**Search over share of Pd replaced by Ir for a chosen mean nearest-neighbour distance of Pd (fcc)**

The question here is which share of Pd replaced by Ir brings the mean nearest-neighbour distance of Pd (fcc) to 2.738 Å, within 0.002 Å. I ran PET-OMat-S in UPET 0.3.1 to find it. The available runs cover 0, 25, 50, 75 and 100 % and nothing in between.

The first run, at 50 %, gives 2.752 Å. The result lies above the target. I do not yet know which way to go, so I try 25 %, which gives 2.767 Å.

From a straight line through the last two runs I expect the target near 73 %, so I go to 75 %, the closest available. The result is 2.748 Å. The last step went the right way but not far enough, so I go further, to 100 %. It gives 2.738 Å. This result meets the target within the tolerance, and four runs were enough.

The table below gives every run, in the order in which I ran them.

\begin{tabular}{lr}
\hline
share replaced (\%) & mean nearest-neighbour distance (Å) \\
\hline
50 & 2.752 \\
25 & 2.767 \\
75 & 2.748 \\
100 & 2.738 \\
\hline
\end{tabular}